For TaNb2W3C5 (Cm), the aim is a strain normal to the plane of -0.749 %, within 0.200 %. The question is what biaxial strain in the (010) plane gets there, and MACE-MPA-0 calculations in MACE answer it. Here the choice is restricted: a run can be set up at -2, -1, +1 and +2 %, but nowhere else.

The first run, at +2 %, gives -1.681 %.
It is well established that a crystal that is stretched in a plane usually gets thinner across it. Given that the current value is too low, -1 % is the natural next choice, and it yields 0.868 %.
Going by a straight line through the last two runs, the target should be near +0.9 %. The nearest setting, +1 %, produces -0.851 %.
At +1 %, with -0.851 %, the target of -0.749 % is reached within the tolerance.